For GePb3S4 (P4/mmm), the pressure is to be found at which the volume per atom comes to 24.48 Å³, with a tolerance of 0.08 Å³. The runs are done with PBE in GPAW 26.7.0. The runs are restricted to 0, 1, 2 and 3 GPa.

The first run is made at 0 GPa, and 25.50 Å³ is obtained.

It is known that pressure lowers the volume per atom. With the current value too high, the search was therefore moved to 1 GPa, which gave 25.05 Å³.

About 2.3 GPa is obtained as a linear estimate from the last two runs. 2 GPa is the nearest setting available, and 24.63 Å³ is found there.

The direction was right, but the step was too short. A run further on, at 3 GPa, gives 24.25 Å³.

A setting that meets the tolerance was not found. The results at 2 GPa and 3 GPa, which are neighbours among the available settings, lie on either side of 24.48 Å³, and the one at 2 GPa is closest, with 24.63 Å³. By linear interpolation, 24.48 Å³ would be reached at about 2.4 GPa.